The task is to identify, among 11 crystals that contain germanium, a crystal whose formation energy equals −2.0620 eV/atom within 0.0800 eV/atom. Calculations are performed with MACE-MPA-0 in MACE for one candidate at a time. The following table lists the mean nearest-neighbour distance of each candidate, as known from earlier calculations.

```
candidate             mean nearest-neighbour distance (Å)
Li4Hg2SiGeO8 (Pm)                                  1.8567
Na2GeO2 (C2/c)                                     2.0391
Zr3GeO8 (Cmmm)                                     2.0132
Co5Pt3SiGe3 (P3m1)                                 2.4178
Fe12Pt2SiGe (I4/mmm)                               2.5493
SiGeSnO6 (P2)                                      1.7016
HfSi4Ge2C3 (P3m1)                                  2.0965
Si4Ge2Sn3C5 (Cm)                                   2.0416
MgZn2GeO4 (P3m1)                                   2.0092
Ge2SnTeSe2 (P3m1)                                  2.7928
Mn2Co2SiGe (P-6m2)                                 2.3806
```

Earlier results for crystals that contain germanium show that those with a larger mean nearest-neighbour distance mostly also have a higher formation energy, and this guides the choice of the next candidate.

We begin with Si4Ge2Sn3C5, and the calculation gives 0.2954 eV/atom. To bring the value down toward the target, a crystal with a smaller mean nearest-neighbour distance is chosen next: SiGeSnO6, at 1.7016 Å, which gives −2.0421 eV/atom. That agrees with the target of −2.0620 eV/atom closely enough, so this is the crystal in question, and the search stops.